**Which of the crystals of four elements has the required band gap on the k-point mesh**

The problem is to find which of 15 crystals of four elements has a band gap on the k-point mesh of 2.7 eV, within 0.1 eV. The band gap on the k-point mesh is calculated with PBE+U in VASP 6.6.1, for one candidate at a time. Zero stands for any gap under 0.1 eV.

For each candidate, the formation energy has already been calculated. The table gives these values.

| candidate | structure | formation energy (eV/atom) |
|---|---|---|
| KLi2Mn6O12 | P-3 | −1.996 |
| SrVGeO4 | Pnma | −2.564 |
| VCoOF5 | P3_1 | −2.604 |
| Rb3Mg2FeF9 | P6_3/mmc | −3.287 |
| Rb2V3AgF12 | C2/m | −3.009 |
| Ca4VFeO8 | Cmmm | −2.838 |
| BaAlCoF7 | C2/c | −3.512 |
| MnMoO3F2 | Cmcm | −2.432 |
| Li7Mn2Co3O12 | C2/m | −1.986 |
| Na3V3RhO8 | C2/m | −2.148 |
| EuRe2SiC | Cmcm | −0.208 |
| Mn6CoBiO12 | P1 | −1.847 |
| CaMnNiO4 | Pmmn | −2.124 |
| BaNaNiF6 | P-31c | −2.974 |
| MnCoPt2O6 | Cmmm | −1.252 |

Among crystals of four elements, a higher formation energy has mostly gone together with a smaller band gap on the k-point mesh in earlier results. We use this tendency to choose among the candidates.

The first candidate is KLi2Mn6O12. Its band gap on the k-point mesh comes out as 0.0 eV.

As the result is too low, we proceed to BaAlCoF7, whose formation energy of −3.512 eV/atom is lower. The calculation gives 3.3 eV.

A linear estimate from the last two results places the target near a formation energy of −3.236 eV/atom. The closest remaining candidate is Rb3Mg2FeF9, with −3.287 eV/atom. It yields 4.1 eV.

The result for Rb3Mg2FeF9 has moved away from the target, contrary to the rule of thumb. Evidently the formation energy is not all that determines the outcome. The search continues. As the result is too high, we proceed to MnMoO3F2, whose formation energy of −2.432 eV/atom is higher. The calculation gives 2.7 eV.

The result matches the target of 2.7 eV within the tolerance, so this is the crystal we were looking for.